**How the density of Co6WMo (P-6m2) depends on strain along [0001] under uniaxial stress**

The question is at which strain along [0001] under uniaxial stress the density of Co6WMo (P-6m2) reaches 11.577 g/cm³, within 0.010 g/cm³. I answered it with PET-OMat-S calculations in UPET. At the moment the only settings I can compute are -2, -1, 0, +1 and +2 %.

I started at 0 %. That gives 11.454 g/cm³. Right now the value is too low. Since stretching a crystal usually lowers its density, I moved to -2 %. The value there is 11.577 g/cm³. This is close enough to 11.577 g/cm³. The search ends after two runs.